## Data for crystals that contain sulfur: locating a given band gap

Calculations with HSE06@PBE in GPAW are used to find, among 14 crystals that contain sulfur, one whose band gap is 1.49 eV within 0.04 eV. Candidates are taken one at a time. Before these calculations, the crystal structures were relaxed with PBE+D3(BJ).

The search is guided by the mean atomic mass, known for all candidates and given below.

<table>
<tr><th>candidate</th><th>mean atomic mass (u)</th></tr>
<tr><td>Li3AlGa2S6 (C2)</td><td>31.63</td></tr>
<tr><td>Mo2Te2SeS (P3m1)</td><td>93.02</td></tr>
<tr><td>Mo4TeSe2S5 (Pm)</td><td>69.14</td></tr>
<tr><td>Sn4Se3S5 (Pm)</td><td>72.67</td></tr>
<tr><td>Ga6TeSe2S3 (Cm)</td><td>66.67</td></tr>
<tr><td>Ga2SeS (C2/m)</td><td>62.62</td></tr>
<tr><td>W2SeS3 (P-3m1)</td><td>90.47</td></tr>
<tr><td>Bi2Sb2TeSe2S3 (Pm)</td><td>104.32</td></tr>
<tr><td>W4Se3S5 (Pm)</td><td>94.38</td></tr>
<tr><td>K4PbCS (R3m)</td><td>58.24</td></tr>
<tr><td>Hf3SeS5 (P3m1)</td><td>86.08</td></tr>
<tr><td>GaInS2 (P6_3mc)</td><td>62.17</td></tr>
<tr><td>ZrHf2S6 (R-3)</td><td>71.17</td></tr>
<tr><td>Mo4TeSeS6 (Pm)</td><td>65.23</td></tr>
</table>

Earlier results for crystals that contain sulfur show that those with a higher mean atomic mass mostly have a smaller band gap. This trend, which holds for crystals that contain sulfur, guides the choice of candidates.

Beginning with W2SeS3, the result is 1.12 eV. Too low, so the search moves to a lower mean atomic mass. Sn4Se3S5, at 72.67 u, yields 1.48 eV. That is within the tolerance: Sn4Se3S5 gives 1.48 eV, and two runs were needed in all.